Among 15 crystals that contain ruthenium, I looked for one with a density of states near the Fermi level of 0.73 states/eV per atom to within 0.04 states/eV per atom, running rSCAN in VASP on one candidate after the other. The crystal structures were relaxed with PBE beforehand, and these calculations use those geometries. The following list gives the mean atomic mass of each candidate, known in advance.

```json
[
  {"candidate": "Pt2RuMo3Si3", "structure": "P3m1", "mean atomic mass (u)": 96},
  {"candidate": "CaRuO3", "structure": "cubic perovskite", "mean atomic mass (u)": 38},
  {"candidate": "RuGeSe4", "structure": "Cmmm", "mean atomic mass (u)": 82},
  {"candidate": "PtIr2RuSi4", "structure": "Pm", "mean atomic mass (u)": 99},
  {"candidate": "Ta3NbRu4", "structure": "I4/mmm", "mean atomic mass (u)": 130},
  {"candidate": "Ru2Mo", "structure": "cubic Laves", "mean atomic mass (u)": 99},
  {"candidate": "Sr2NbRuO6", "structure": "I4/m", "mean atomic mass (u)": 47},
  {"candidate": "Sc2AlRuO6", "structure": "R3", "mean atomic mass (u)": 31},
  {"candidate": "TiNi3Ru3W", "structure": "Pmm2", "mean atomic mass (u)": 89},
  {"candidate": "NbRu", "structure": "P4/mmm", "mean atomic mass (u)": 97},
  {"candidate": "LaRu3Si2", "structure": "P6/mmm", "mean atomic mass (u)": 83},
  {"candidate": "TaRu2", "structure": "cubic Laves", "mean atomic mass (u)": 128},
  {"candidate": "Ba2TiRuO6", "structure": "P4/mmm", "mean atomic mass (u)": 52},
  {"candidate": "Ru2W", "structure": "cubic Laves", "mean atomic mass (u)": 129},
  {"candidate": "TiTaRu4", "structure": "F-43m", "mean atomic mass (u)": 106}
]
```

In earlier results for crystals that contain ruthenium, the mean atomic mass and the density of states near the Fermi level mostly rise together. A higher mean atomic mass therefore points to a higher density of states near the Fermi level, and that guides the choice.

1. The first candidate is Ru2Mo, with a density of states near the Fermi level of 1.36 states/eV per atom.
2. The last result lies above the target. Going to a lower mean atomic mass, the choice is Ba2TiRuO6 with 52 u, giving 0.15 states/eV per atom.
3. From the last two results, the linear estimate is a mean atomic mass of about 75 u. Among those left, RuGeSe4 is nearest with 82 u. It gives 0.75 states/eV per atom.

The value is acceptably close to 0.73 states/eV per atom, which makes this crystal the answer.